I want to know at what number of layers the band gap of Ga2SeS (P-3m1) comes to 1.58 eV, within 0.04 eV, and I determine this from PBE+D3(BJ) calculations run in Quantum ESPRESSO 7.5. Runs are available only at 1, 2, 3 and 4 layers.

The first run, at 2 layers, gives 1.84 eV.

This is above the target, but one run alone does not show the trend. The second run, at 3 layers, gives 1.58 eV.

This value is acceptable, and I stopped the search.